### Finding the biaxial strain in the (001) plane that gives AlGaAg2S4 (I-4) a target volume per atom

A volume per atom of 20.973 Å³, within 0.010 Å³, is targeted for AlGaAg2S4 (I-4) by varying the biaxial strain in the (001) plane. All runs were made in the unnamed code with PBEsol. Apart from 0, +0.8, +1.6 and +2.4 %, no settings are accessible to the runs.

At 0 %, a value of 20.814 Å³ is obtained.
The value so far is too low. Since stretching a crystal usually gives it more volume, the next run uses +0.8 %, which gives 20.898 Å³.
A straight line through the last two runs reaches the target at about +1.51 %. The nearest available setting is +1.6 %, which gives 20.975 Å³.
The result is close enough to the target of 20.973 Å³, and three runs were needed in total.